# Selecting a crystal from crystals of space group R3m by its maximum atomic spin moment

To find the crystal among 11 crystals of space group R3m whose maximum atomic spin moment is 3.07 μB, within 0.08 μB, the candidates were calculated one by one with VASP 6.6.1 at the rev-vdW-DF2 level.

The table below gives the density of states near the Fermi level for each candidate, taken from earlier calculations.

| candidate | DOS within 0.2 eV of the Fermi level (states/eV per atom) |
|---|---|
| MnGe2Te4 | 0.440 |
| MnSnS3 | 0.410 |
| Mn2BiBr | 0.785 |
| FeSnS3 | 0.845 |
| Co2NF | 0.471 |
| MnNiS2 | 0.797 |
| MnNiTe2 | 0.474 |
| VSe2 | 0.707 |
| Mn2AsBr | 0.523 |
| Co2PCl | 0.490 |
| MnGa2S4 | 0.305 |

Earlier results for crystals of space group R3m show that those with a higher density of states near the Fermi level mostly have a smaller maximum atomic spin moment, and this trend was used to guide the choice of candidates.

I started with Co2PCl, and its maximum atomic spin moment comes out as 1.57 μB. The result is too low, which points to a lower density of states near the Fermi level. The next candidate is therefore MnGa2S4, with a density of states near the Fermi level of 0.305 states/eV per atom, and it gives 3.83 μB. According to a straight line through the last two results, a density of states near the Fermi level of about 0.367 states/eV per atom should meet the target. The closest of the remaining crystals is MnSnS3, with 0.410 states/eV per atom, which gives 2.84 μB. After three runs, the search ends without a match. Judging from the results so far and the rule that guided the search, the crystal we are looking for should have a density of states near the Fermi level between 0.305 states/eV per atom and 0.410 states/eV per atom, yet none of the candidates still untried falls in that range. The closest result came from MnSnS3, with 2.84 μB.